## Screening of crystals of space group I4/mmm for a specified formation energy

Using r2SCAN in VASP, we calculated the formation energy for one candidate at a time in order to find which of 9 crystals of space group I4/mmm reaches -0.53 eV/atom within 0.05 eV/atom. The table below gives the mean nearest-neighbour distance of every candidate as known from previous calculations.

| candidate | mean nearest-neighbour distance (Å) |
|---|---|
| Mg2ZnO3 | 2.1010 |
| SnPb2TeSe2 | 3.0780 |
| HgBi3 | 3.3913 |
| Ba2Sb | 3.5765 |
| CaFe2P2 | 2.3509 |
| Li2CN2 | 1.5604 |
| NaAgSe | 2.5951 |
| Sc2GaN3 | 2.1495 |
| YAl8Cu4 | 2.6136 |

Among crystals of space group I4/mmm, earlier results show that a larger mean nearest-neighbour distance generally goes with a higher formation energy. This trend guided the choice of candidates.

1. The initial candidate was CaFe2P2, whose formation energy came out at -0.73 eV/atom.
2. To raise the value, a candidate with a larger mean nearest-neighbour distance was selected. NaAgSe, with 2.5951 Å, gave -0.66 eV/atom.
3. A straight line through the last two results places the target at a mean nearest-neighbour distance of about 3.0486 Å. Of the remaining candidates, SnPb2TeSe2 (3.0780 Å) comes closest, and it gave -0.52 eV/atom.

This crystal thus satisfies the target of -0.53 eV/atom and concludes the search.